## The ionisation energy of films that contain lanthanum and the search for a given value

Which of 10 films that contain lanthanum has an ionisation energy of 6.7 eV, within 0.1 eV? To find out, I calculated the ionisation energy of the candidates one at a time with PBE in SIESTA.

The table below lists the band gap of each candidate, as known from earlier calculations.

```
candidate         crystal structure                    film  band gap (eV)
LaSeBr(010)                    Pnma                   9.0 Å          2.058
LaNbO4(001)                  I4_1/a                  11.7 Å          3.813
LaLu2ScO6(11-20)                  –  8 Å, Sc at the surface          2.712
LaCuO2(11-20)                  R-3m                   5.7 Å          1.942
LaLu2YO6(11-20)                   –   8 Å, Y at the surface          2.821
La4S3N2(100)                   Pnnm                  10.2 Å          1.078
La2ScInO6(010)               P2_1/c                   5.7 Å          2.823
KLaPdO3(100)                   C2/m                  19.6 Å          0.284
LaNbSi2O8(100)                I-4m2                   6.9 Å          2.459
LaYCu2O4(11-20)                   –   8 Å, Y at the surface          2.298
```

To choose the next candidate, I relied on earlier results for films that contain lanthanum: those with a larger band gap mostly show a higher ionisation energy. I began with LaLu2YO6(11-20), whose ionisation energy came out as 4.1 eV. As the value was too low, I moved to LaNbO4(001), whose band gap of 3.813 eV is larger. It gave 6.7 eV. This is the crystal sought. The search took two runs in total.